Calculations with PET-OMAD-S in UPET, carried out for one candidate at a time, are used to find which of 12 crystals of space group I-4m2 that contain nitrogen has a Young's modulus of 95.4 GPa within 7.0 GPa.

The formation energy of every candidate is known from earlier calculations and is given in the following table.

| candidate | formation energy (eV/atom) |
|---|---|
| In3AsN2 | 0.070 |
| AlIn2AsN2 | -0.294 |
| AlGa2N3 | -0.895 |
| B7PN6 | -1.043 |
| InAg2IN2 | 0.522 |
| Y2AlGa2N5 | -1.007 |
| AlGa2In2N5 | -0.499 |
| In3As2N | 0.016 |
| AlGa2As2N | -0.207 |
| Hf2Ti2CN | -1.010 |
| YAl2In2N5 | -0.801 |
| HfMoN | -0.907 |

Earlier results for crystals of space group I-4m2 that contain nitrogen show that those with a higher formation energy mostly have a lower Young's modulus. This trend guides the choice of candidates. Calculated first, B7PN6 has a Young's modulus of 699.6 GPa. The value lies above the target. The search therefore moves to InAg2IN2, with a higher formation energy of 0.522 eV/atom, and obtains 68.1 GPa. This is too low, so a crystal with a lower formation energy is taken next: In3As2N, whose formation energy is 0.016 eV/atom. It gives 75.7 GPa. As the result falls short of the target, the next candidate has a lower formation energy. This is AlGa2As2N, at -0.207 eV/atom, which gives 108.2 GPa. The search ended without a match. The results so far and the rule that guided the search place the wanted crystal at a formation energy between -0.207 eV/atom and 0.016 eV/atom, but none of the untried candidates lies in that range. The closest result was that of AlGa2As2N, at 108.2 GPa.